**Finding the share of V replaced by Ta that gives V (bcc) the wanted entropy at 298 K**

The goal is an entropy at 298 K of 38.9 J/(K·mol of atoms) for V (bcc), with a tolerance of 0.7 J/(K·mol of atoms), and the setting we vary is the share of V replaced by Ta. Each run is a PET-OMAD-S calculation in UPET. We can only run the calculation at a fixed set of settings, namely 25, 50, 75 and 100 %.

We start at 25 % and get 34.4 J/(K·mol of atoms). So the opening run was at the edge of the range, and it gave too low a value. There is no room to go further out, which means every remaining candidate is on one side. We take 50 % next and get 36.8 J/(K·mol of atoms). A straight line through the last two results hits the target at roughly 72 %. The nearest setting to that is 75 %, which gives 40.2 J/(K·mol of atoms). The search stops with no setting found. The two neighbours 50 % and 75 % bracket the target, 38.9 J/(K·mol of atoms), but both results are outside the tolerance. We report 75 % as the closest, at 40.2 J/(K·mol of atoms), and note that a straight line between the two results reaches the target at about 65 %.